At which biaxial strain in the (001) plane does the strain normal to the plane of P3N5 (Imm2) reach 0.81 %, within 0.08 %? PBEsol calculations in VASP are used to find out. Runs are restricted to -2.4, -1.2, +1.2 and +2.4 %, with no intermediate settings possible.

Starting from -1.2 % gives 0.38 %.

The current value is too low. It is known that a crystal that is stretched in a plane usually gets thinner across it. Accordingly, -2.4 % comes next and yields 0.77 %. With the result this close to 0.81 %, within the tolerance, no further runs are needed. The search took two runs.